The search described below seeks the biaxial strain in the (0001) plane at which AlCuO2 (R-3m) has a density of 5.210 g/cm³, within 0.010 g/cm³, with every run done with PBEsol in VASP 6.6.1. Runs are available at -3, -2, -1 and 0 % and at no other settings, which means the setting in question can only be one of these.

A first calculation at 0 % yields 5.124 g/cm³. It is known that stretching a crystal usually lowers its density. With the current value too low, this pointed the search toward -1 %, and the run there gave 5.211 g/cm³. Since the value is within the tolerance, the search ends at this run, having used two runs in total.